# Finding the pressure at which Ga5As3N2 (Imm2) reaches a target lattice parameter a

For Ga5As3N2 (Imm2), which pressure brings the lattice parameter a to 3.6572 Å? We accept a result within 0.0070 Å. Calculations are done with PET-MAD-S 1.6, using UPET. The available settings are 0, 3, 6 and 12 GPa. No other values can be run.

We start at 12 GPa. The result is 3.5165 Å.

We try 3 GPa next, because the value is too low and pressure usually shortens the lattice parameters. The run gives 3.6147 Å.

The last two runs define a straight line. It meets the target at roughly -0.9 GPa. At 0 GPa, the nearest setting, we get 3.6570 Å.

This meets the target of 3.6572 Å. The search took three runs.

All runs so far are collected in the table below, in order.

```
pressure (GPa),a (Å)
12,3.5165
3,3.6147
0,3.6570
```